**Tuning the mean nearest-neighbour distance of NaLiTiCoO4 (Cm) by shear strain between [001] and [010]**

For NaLiTiCoO4 (Cm), the aim is a mean nearest-neighbour distance of 2.0072 Å within 0.0004 Å, reached by varying the shear strain between [001] and [010]. The runs use PBE in VASP. Runs can be carried out at 0, +1.5, +3 and +4.5 %, and at no other setting.

A first calculation at +1.5 % yields 2.0083 Å. This value is too high, and a single run does not show which direction to take, so a second run is made at +3 %. It gives 2.0073 Å. The result therefore matches the target of 2.0072 Å within the tolerance, and no further runs are needed.